**Searching among crystals of three elements for a chosen band gap**

Which of 11 crystals of three elements reaches a band gap of 2.256 eV, within 0.100 eV? To answer this, I computed the band gap of one candidate at a time with LDA in CP2K. Table 1 lists the mean nearest-neighbour distance of each candidate, taken from earlier calculations.

| candidate | structure | mean nearest-neighbour distance (Å) |
|---|---|---|
| Na2MnF4 | I4/mmm | 2.048 |
| Al5GaN6 | P31m | 1.877 |
| In3As2P | P3m1 | 2.573 |
| ZrSnO4 | P2_1/c | 2.042 |
| Si4GeC3 | P-43m | 1.974 |
| Zn4SeS3 | P-43m | 2.319 |
| Fe4Te3S | Amm2 | 2.370 |
| ScNiSb | half-Heusler | 2.585 |
| AlGa2P3 | I-4m2 | 2.343 |
| CdSiBi2 | P3m1 | 2.694 |
| Mg2ZnO3 | I4/mmm | 2.097 |

Earlier results for crystals of three elements show that those with a larger mean nearest-neighbour distance mostly have a smaller band gap. I used this trend to guide the choice of candidates.

The first candidate was In3As2P, for which I obtained a band gap of 0.000 eV. Since the result is below the target, the next candidate was Mg2ZnO3, with a smaller mean nearest-neighbour distance of 2.097 Å. This gave 2.281 eV. This crystal is therefore the one I was looking for.